## Finding the share of N replaced by C at which Zr7HfN8 (C2/m) reaches a given maximum zone-centre vibration frequency

At which share of N replaced by C does the maximum zone-centre vibration frequency of Zr7HfN8 (C2/m) come to 625.0 cm⁻¹, within 2.0 cm⁻¹? This is found out here by a series of calculations with PET-OMat-S, carried out in UPET. Runs are restricted to a fixed set of settings, namely 37.5, 62.5, 75 and 100 %.

The first run is made at 75 %, and a value of 650.5 cm⁻¹ is obtained. Since the value is too high and the right direction is not yet known, a second run is made at 37.5 %. This gives 625.3 cm⁻¹. The target is therefore met within the tolerance, and the search ends here after two runs.